Task: find the biaxial strain in the (001) plane at which the volume per atom of NaLaTi2O6 (I-42m) reaches 11.90 Å³, within 0.04 Å³. Calculations with MS2 in VASP answer this. The answer must come from runs at -2.4, -1.2, 0, +1.2 and +2.4 %, since these are the only settings that can be computed.

A first calculation at 0 % yields 11.52 Å³.

The value is too low. Since stretching a crystal usually gives it more volume, the next run uses +1.2 %, which gives 11.71 Å³.

A straight-line estimate gives about +2.4 %. The nearest setting, +2.4 %, yields 11.91 Å³.

This is close enough to 11.90 Å³. The search is complete.

All runs are collected in the following table in the order of execution.

| strain (%) | volume per atom (Å³) |
|---|---|
| 0 | 11.52 |
| 1.2 | 11.71 |
| 2.4 | 11.91 |